The aim of this part was to find the biaxial strain in the (001) plane at which the band gap of SnSeS (Cm) reached 0.916 eV, within 0.008 eV. To answer this, calculations were run with r2SCAN+D3(BJ) in VASP 6.6.1. The only settings at which runs could be carried out were -2, 0, +1 and +2 %.

The first run, at 0 %, gave 1.072 eV.

The value was above the target. Since one run could not show the direction, a second run was made at −2 %, which gave 0.915 eV.

The result was within the tolerance, and the search ended here after two runs.